The density of TiFeO3 (R-3) depends on the biaxial strain in the (0001) plane, and PBE runs in VASP are used to find where it reaches 4.673 g/cm³, within 0.010 g/cm³. Runs are available only at the following settings: -2.4, -1.2, 0, +1.2 and +2.4 %.

Starting at 0 %, the run returns 4.790 g/cm³. The result is too high, and because stretching a crystal usually lowers its density, the search moves to +2.4 %. This run gives 4.677 g/cm³. The result matches the target 4.673 g/cm³ within the tolerance, so no further runs are needed.